Among 13 films that contain tin, a crystal with a surface energy of 0.14 J/m², within 0.02 J/m², is sought. Each candidate is calculated in turn with SevenNet-l3i5 using SevenNet.

For each candidate, the mean nearest-neighbour distance from previous calculations is given in the table below.

| candidate | crystal structure | film | mean nearest-neighbour distance (Å) |
|---|---|---|---|
| Cd2SiSnP4(100) | I-4 | 8.6 Å | 2.37 |
| SnPbTe2(11-20) | R-3m | 4.6 Å | 3.00 |
| Sn7Se5S2(110) | C2/m | 8.1 Å | 2.72 |
| CuAuSn8(010) | C222 | 18.3 Å | 2.80 |
| Sn2Te5(100) | C2/m | 11.7 Å | 2.96 |
| CoSn(10-10) | P6/mmm | 10.5 Å | 2.57 |
| BaAg2SnS4(001) | I222 | 12.5 Å | 2.54 |
| Si4Ge2SnC3(11-20) | R3m | 5.3 Å | 2.02 |
| SrSnP(100) | P4/nmm | 4.3 Å | 2.61 |
| GeSnTeSe(11-20) | R3m | 8.4 Å | 2.71 |
| Mg2ZnSnO4(110) | I4mm | 6.5 Å | 2.03 |
| Mg2Sn(111) | antifluorite | 3.9 Å | 2.88 |
| ZnCdNiSn(11-20) | P3m1 | 6.3 Å | 2.53 |

As a guide, earlier data on films that contain tin show that the surface energy is mostly lower for those whose mean nearest-neighbour distance is larger.

1. Candidate 1 is BaAg2SnS4(001), and the result is 0.17 J/m².
2. Too high. Moving to a larger mean nearest-neighbour distance, the next candidate is CoSn(10-10) (2.57 Å), with a result of 1.19 J/m².
3. The result for CoSn(10-10) moved away from the target, contrary to the working rule, so the mean nearest-neighbour distance does not determine the outcome alone. The search continues. With the result too high, the search turns to a larger mean nearest-neighbour distance. SnPbTe2(11-20), with 3.00 Å, gives 0.15 J/m².

This crystal therefore meets the criterion, and the search stops after three runs.